We search 11 crystals that contain oxygen for an electronic permittivity of 4.359, within 0.100. Candidates are calculated one by one with LDA in VASP. Before these calculations, each structure was relaxed with r2SCAN.

We already know the minimum direct gaps from earlier calculations. They are:

| candidate | minimum direct gap (eV) |
|---|---|
| CaSnO3 (R-3) | 3.4 |
| Sr2TaAlO6 (Fm-3m) | 3.5 |
| ZnGeO3 (R3c) | 1.8 |
| ScInW2O8 (P-3m1) | 3.4 |
| K2TaNbO6 (Fm-3m) | 1.7 |
| CaGeO3 (R-3) | 4.3 |
| Sc2GeSnO7 (Cm) | 3.6 |
| ZnGeO3 (R-3) | 2.7 |
| AlIn3O6 (R3) | 1.9 |
| SrTi2PbO6 (Pmm2) | 2.2 |
| CaPbO3 (R-3) | 1.8 |

Among crystals that contain oxygen, those with a larger minimum direct gap mostly have a lower electronic permittivity, according to earlier results. The search follows this.

We start with SrTi2PbO6, which gives 6.492.

That is too high. So we take a crystal with a larger minimum direct gap: CaGeO3, at 4.3 eV. It gives 3.788.

A straight line through the last two results puts the target at a minimum direct gap of about 3.9 eV. The closest remaining candidate is Sc2GeSnO7, at 3.6 eV. It gives 3.892.

The result falls short of the target, so a smaller minimum direct gap is needed. CaSnO3 has 3.4 eV and gives 3.796.

With CaSnO3, the value moved away from the target. So the minimum direct gap does not settle the result by itself. We keep searching. Since the value is too low, the next candidate has a smaller minimum direct gap. That is ZnGeO3 (R-3), with 2.7 eV. Its result is 4.309.

The search succeeds with ZnGeO3 (R-3), at 4.309, after five runs.